In this exercise we ask at which thickness of a film with (100) faces the band gap of Al2AsP (P-4m2) reaches 0.830 eV, within 0.020 eV. We answer the question with LDA calculations in CP2K 2026.2. The crystal structures used here had been relaxed beforehand with PBE. The set of possible settings is fixed: runs can be made at 6, 9.9, 13.9 and 17.9 Å, but not at any other value.

A first run at 13.9 Å gives a value of 0.864 eV.

This is too high, and from a single run we cannot tell which way to go, so we make a second run at 9.9 Å. It gives 0.817 eV.

This result is within the tolerance, which completes the search.